This part of the work searches over strain along [1-100] under uniaxial stress for NiS (NiAs type) until its uniaxial stress matches −0.5 GPa to within 0.1 GPa, using PBE calculations in VASP. Runs are only possible at -1.5, -0.75, +0.75 and +1.5 %.

Starting from +0.75 %, we get 0.5 GPa. So far the result is too high. Since more stretching needs more tensile stress, we moved to −0.75 % next, and that gave −0.5 GPa. That result falls inside the tolerance, which completes the search.